Target: a band gap of 0.598 eV, within 0.100 eV. Candidates: 11 crystals of four elements. Each is calculated with PW91 in SIESTA, one at a time. Before these calculations, all structures had been relaxed with PBE.

We already have the mean atomic mass for every candidate, as follows.

```
candidate            mean atomic mass (u)
Fe6Co4NiPd (I4/mmm)                    61
In4Ni6CuPd (Pmm2)                      82
Sc2AlInO6 (R3)                         33
Na4PdPtAs4 (C2/m)                      69
Al6Sb3As2P (Cm)                        59
Fe2SnPbO6 (R3)                         53
AlGaAsN (P3m1)                         46
ScAlInN3 (P3m1)                        38
Ca2TiSiO6 (P4/mmm)                     25
Zr2SiGeO8 (I-4)                        34
Zn3AlPt3Si (Amm2)                     105
```

Among crystals of four elements, earlier results link a higher mean atomic mass to a smaller band gap in most cases. We use this to choose.

1. The first candidate is ScAlInN3. Its band gap comes out at 1.652 eV.
2. To bring the value down, a crystal with a higher mean atomic mass is chosen. This is Fe2SnPbO6 (53 u), which gives 0.564 eV.

This crystal is the one that was looked for.